**Search over strain along [0001] under uniaxial stress for a target uniaxial stress of TiCoSi (P-62m)**

At which strain along [0001] under uniaxial stress does the uniaxial stress of TiCoSi (P-62m) come to 1.776 GPa? The tolerance is 0.300 GPa. Runs are done with PBEsol in GPAW 26.7.0. The available settings are -1.5, -0.75, +0.75 and +1.5 %. No others can be run.

Run 1, at -0.75 %: -1.627 GPa. More stretching needs more tensile stress. The value so far is too low. So +0.75 % is tried next. It gives 1.655 GPa. The value is within the tolerance. The target was 1.776 GPa. Runs made: two runs.